## Locating a crystal with a given maximum gap near the Fermi level among selenium-doped crystals

Which of 10 selenium-doped crystals has a maximum gap near the Fermi level of 0.9 eV, within 0.1 eV? This is found by calculations with r2SCAN in the unnamed code, one candidate at a time.

Earlier work provides change in volume per atom for each candidate, as listed in the following table.

| candidate | crystal structure | defect | change in volume (%) |
|---|---|---|---|
| AgInTe2 | I-42d | Se-doped, cell of 32 atoms | −1.2 |
| Li2O | Pnma | Se-doped, cell of 48 atoms | 8.0 |
| TiAl2O5 | Cmcm | Se-doped, cell of 48 atoms | 5.4 |
| AlGa2P3 | Imm2 | Se-doped, cell of 30 atoms | 0.7 |
| Ag2GeS3 | Cmc2_1 | Se-doped, cell of 48 atoms | 0.5 |
| LaCuO2 | R-3m | Se-doped, cell of 32 atoms | 3.9 |
| ZnTe | P6_422 | Se-doped, cell of 24 atoms | −1.8 |
| InAs | zinc blende | Se-doped, cell of 32 atoms | 0.9 |
| SnS2 | Fd-3m | Se-doped, cell of 24 atoms | −1.1 |
| Ge | P4_32_12 | Se-doped, cell of 48 atoms | 0.9 |

It has been found for selenium-doped crystals that, where the change in volume per atom is larger, the maximum gap near the Fermi level is mostly larger as well. This guides the search.

First, Se-doped SnS2 is calculated. The result is 1.2 eV.

This is too high. So a crystal with a smaller change in volume per atom is taken next: Se-doped ZnTe, with −1.8 %. It gives 0.9 eV.

This is the crystal that was looked for, and the search ends.